Dependence of the volume per atom of CeO2 (fluorite) on strain along [110] under uniaxial stress

The aim was to find the strain along [110] under uniaxial stress at which the volume per atom of CeO2 (fluorite) reached 13.26 Å³, within 0.01 Å³. This was determined by calculations with PBEsol in GPAW. No settings other than 0, +0.8, +1.6 and +2.4 % could be used for the runs.

Starting at +1.6 %, the calculation gave a value of 13.23 Å³.

The current value was too low, and because stretching a crystal usually gives it more volume, the search turned to the side this implied. At +2.4 % the result was 13.26 Å³.

This met the target of 13.26 Å³ within the tolerance, and no further runs were made.